Question: which of 11 crystals of space group Imm2 has a longitudinal speed of sound of 5.7 km/s, within 0.1 km/s? We calculate the longitudinal speed of sound one candidate at a time, using PET-MAD-S 1.6 in UPET. For each candidate, the volume per atom is known from earlier calculations. The table lists these values.

| candidate | volume per atom (Å³) |
|---|---|
| Ga3In2Sb5 | 31.3 |
| TiAg3 | 17.0 |
| TiTaS2 | 15.1 |
| Ge3Sn3N8 | 11.6 |
| ZrHfTiN3 | 11.2 |
| Ga5P4N | 18.2 |
| Al5SbAs2P2 | 23.1 |
| Ge4Sn | 25.4 |
| ScAlGaN3 | 9.7 |
| Al3SbAsP | 24.1 |
| TaNb5P6 | 15.9 |

In earlier results for crystals of space group Imm2, candidates whose volume per atom is larger mostly have a longitudinal speed of sound that is lower. We rely on this when choosing. For Ge3Sn3N8, the first candidate, we get 7.2 km/s. Too high. We move to a larger volume per atom and try Ga5P4N (18.2 Å³). The result is 6.2 km/s. A straight line through the last two points hits the target near a volume per atom of 21.5 Å³. The best remaining match is Al5SbAs2P2, at 23.1 Å³. Its result is 6.0 km/s. From a linear estimate, the target sits at a volume per atom of about 30.4 Å³. Ga3In2Sb5 (31.3 Å³) is the closest candidate left. We get 3.7 km/s. A linear estimate from the last two points suggests a volume per atom near 24.2 Å³. The closest remaining crystal is Al3SbAsP, at 24.1 Å³. The result is 5.7 km/s. This crystal meets the target of 5.7 km/s within the tolerance. We stop here, after five runs.